### Screening crystals of three elements by formation energy

Using VASP 6.6.1 with PBE+U, candidates from 13 crystals of three elements are calculated one by one until the formation energy matches -1.59 eV/atom within 0.10 eV/atom. The mean atomic mass of each candidate is already known and is listed below:

\begin{tabular}{lrr}
\hline
candidate & structure & mean atomic mass (u) \\
\hline
MnSnO3 & R-3 & 44.33 \\
CrCu5F8 & R-3m & 37.27 \\
MnAl2F9 & Cmcm & 23.32 \\
EuGa2Co3 & P6/mmm & 78.03 \\
Ba4V3O10 & Fmm2 & 50.71 \\
Fe6HgO8 & Fm-3m & 44.24 \\
ZnFe11O16 & P-4m2 & 33.42 \\
Li4Fe2O5 & C2/c & 19.95 \\
Gd2Ag2Ge3 & P2\_1/m & 106.88 \\
Eu3NbB7 & Cmcm & 56.77 \\
CrPtO3 & R-3 & 59.01 \\
GdTl9Te6 & I4/m & 172.64 \\
Na2Mn3O4 & C2/c & 30.53 \\
\hline
\end{tabular}

To pick the next candidate, we use a trend seen in earlier results for crystals of three elements: a higher mean atomic mass mostly comes with a higher formation energy. The first candidate is MnAl2F9, with a formation energy of -3.48 eV/atom. That is too low, so the next candidate should have a higher mean atomic mass: Gd2Ag2Ge3, with 106.88 u. It gives -0.52 eV/atom. Taking a straight line through the last two points, the target falls at a mean atomic mass of about 76.67 u. Nearest among the rest is EuGa2Co3 at 78.03 u, giving -0.17 eV/atom. Moving to EuGa2Co3 took the value away from the target. Since mean atomic mass does not tell the whole story, the search continues. Since the result is too high, we pick a crystal with a lower mean atomic mass, namely Na2Mn3O4 (30.53 u), and get -1.81 eV/atom. Next, a linear estimate from the last two results gives a mean atomic mass of about 36.90 u, so CrCu5F8 (37.27 u) is calculated. It gives -1.67 eV/atom. This crystal matches the target of -1.59 eV/atom within the tolerance, so it is the one we were looking for.